The question is at which biaxial strain in the (100) plane the mean nearest-neighbour distance of KLaSn2O6 (P4/mmm) reaches 2.194 Å, within 0.002 Å. I answer it with PBEsol calculations in VASP. The set of settings I can compute is fixed to -1.6, -0.8, 0, +0.8 and +1.6 %, and no other setting can be checked.

I start at 0 %. The result is 2.185 Å. So far the value is too low. It is known that stretching a crystal usually moves its atoms apart. I therefore choose +1.6 % as the next setting and obtain 2.201 Å. From a straight line through the last two results, I expect the target near +0.90 %. At +0.8 %, the nearest setting I can use, the result is 2.194 Å. That meets the target of 2.194 Å within the tolerance, and the search ends after three runs.

The following table records each of the runs above, in the order in which they were made.

```
strain (%),mean nearest-neighbour distance (Å)
0,2.185
1.6,2.201
0.8,2.194
```